The aim is to find which of 8 crystals with the rock-salt structure that contain oxygen has a band gap of 4.275 eV, within 0.200 eV. The band gap is calculated for one candidate at a time with PBEsol in FLEUR MaX-R8.1. All structures had previously been relaxed with PBE. For each candidate, the mean atomic mass is available in advance:

| candidate | mean atomic mass (u) |
|---|---|
| CaO | 28.0 |
| SrO | 51.8 |
| MgO | 20.2 |
| CoO | 37.5 |
| SmO | 83.2 |
| BeO | 12.5 |
| NdO | 80.1 |
| LaO | 77.5 |

The candidates are crystals with the rock-salt structure that contain oxygen. For such crystals with the rock-salt structure that contain oxygen, earlier results link a higher mean atomic mass with a smaller band gap in most cases. The choice relies on this link.

CoO is calculated first and gives 0.000 eV. Below target. Next is BeO, chosen for its lower mean atomic mass (12.5 u), with the result 8.123 eV. Joining the two most recent results by a straight line indicates a mean atomic mass of about 24.3 u. Among those left, CaO (28.0 u) lies nearest and gives 3.557 eV. Fitting a straight line to the last two points gives a target mean atomic mass near 25.6 u. MgO, with 20.2 u, is the nearest candidate left and gives 4.400 eV. This crystal is the one that was looked for, and the search ends here.